The task is to find, among 13 mercury-doped crystals, one with a change in volume per atom of 2.174 %, to within 0.200 %. Each candidate is calculated separately with PBEsol in Quantum ESPRESSO.

Earlier calculations give the distance to the site's neighbours for every candidate, as listed below.

```
candidate  crystal structure                                                               defect  mean distance to neighbours (Å)
In2Au           antifluorite                                           Hg-doped, cell of 24 atoms                            2.921
Ga2CdGeN4                I-4  Hg-doped, +1.5% biaxial strain in the (001) plane, cell of 32 atoms                            2.240
AlBP2                  P-4m2                                           Hg-doped, cell of 32 atoms                            2.444
Al2GaSb3                P3m1                                           Hg-doped, cell of 36 atoms                            2.756
Li2ZrTeO6                 R3                                           Hg-doped, cell of 40 atoms                            2.155
LaAlO3                I4/mcm                                           Hg-doped, cell of 40 atoms                            2.162
Al2GaP3                 P3m1                                           Hg-doped, cell of 24 atoms                            2.497
Al3GaO6                   R3                                           Hg-doped, cell of 40 atoms                            2.226
Ga2SbP                   R3m                                           Hg-doped, cell of 32 atoms                            2.644
ZnIn2Se4                 I-4                                           Hg-doped, cell of 35 atoms                            2.644
Ga2InN3                 P3m1                                           Hg-doped, cell of 24 atoms                            2.208
BaCd11              I4_1/amd                                           Hg-doped, cell of 24 atoms                            3.185
GaAlN2                  C222  Hg-doped, −1.5% biaxial strain in the (110) plane, cell of 32 atoms                            2.186
```

Earlier data on mercury-doped crystals show a tendency that helps here. Those with a larger distance to the site's neighbours mostly have a smaller change in volume per atom, and the next candidate is chosen accordingly.

The search starts with Hg-doped LaAlO3, which gives 5.240 %. Since the result lies above the target, we turn to a crystal with a larger distance to the site's neighbours. This is Hg-doped Al2GaSb3, at 2.756 Å, and it gives 0.672 %. The last two points, on a straight line, reach the target at a distance to the site's neighbours near 2.561 Å. The nearest candidate still untried is Hg-doped Al2GaP3 (2.497 Å), which gives 1.440 %. A straight line through the last two results puts the target at a distance to the site's neighbours of about 2.249 Å. Of the candidates left, Hg-doped Ga2CdGeN4 comes nearest (2.240 Å), and it gives 0.310 %. The result for Hg-doped Ga2CdGeN4 moved away from the target, against the rule of thumb, so the distance to the site's neighbours is not all that counts. The search continues. Since the result lies below the target, we turn to a crystal with a smaller distance to the site's neighbours. This is Hg-doped GaAlN2, at 2.186 Å, and it gives 2.219 %. This is close enough to 2.174 %, so this crystal is the answer to the search.